### Selection among crystals with the Heusler structure by Debye temperature

Calculations with PBE in VASP are used to find, among 8 crystals with the Heusler structure, one with a Debye temperature of 346.3 K within 6.0 K. Each calculation treats a single candidate.

Values of the volume per atom are available for every candidate from prior calculations. They are given in the table.

```
candidate  volume per atom (Å³)
Al2CoIr                  12.794
Li2LaIn                  22.637
RuWMo2                   15.515
LiRu2W                   13.765
LiMg2Hg                  19.505
ZrCu2Hg                  16.481
TiAlRu2                  14.095
LuMgZn2                  19.143
```

In earlier results for crystals with the Heusler structure, the volume per atom and the Debye temperature mostly move in opposite directions, a larger volume per atom corresponding to a lower Debye temperature. This trend directs the search.

1. For Al2CoIr, the first candidate, the calculation gives 434.1 K.
2. Too high a result calls for a larger volume per atom. The candidate ZrCu2Hg, at 16.481 Å³, gives 280.1 K.
3. A straight line through the last two results places the target at a volume per atom of about 14.896 Å³. Of the remaining candidates, RuWMo2 comes nearest (15.515 Å³), and it gives 349.0 K.

With this result the search among the crystals is complete, after three runs.